The task: among 11 crystals that contain tungsten, find a crystal with a transverse speed of sound of 2.2 km/s, within 0.1 km/s. UPET with PET-OMAD-S calculates one candidate after another.

Earlier calculations provide the following values of the volume per atom for the candidates.

| candidate | structure | volume per atom (Å³) |
|---|---|---|
| SrWSe4 | I4_1/a | 28.6 |
| PtWMo2 | P4/mmm | 15.2 |
| TaW5CN5 | P3m1 | 10.4 |
| ReW2O9 | P-3m1 | 13.6 |
| TaNbWC3 | I4mm | 10.7 |
| VWN2 | P-6m2 | 9.3 |
| NiW3 | Cu3Au type | 14.4 |
| Ta2PtW | Ama2 | 16.4 |
| Zr3WN4 | P-6m2 | 11.2 |
| Al3Ga3WO12 | R3 | 9.5 |
| W3Si | Pm-3n | 14.7 |

To choose among the candidates, the search uses what earlier results show for crystals that contain tungsten, namely that a larger volume per atom mostly comes with a lower transverse speed of sound.

The search starts with SrWSe4, whose transverse speed of sound comes out as 1.3 km/s.

A smaller volume per atom should raise the value, so we try Ta2PtW (16.4 Å³) and find 2.2 km/s.

So the search ends here, with the crystal it looks for.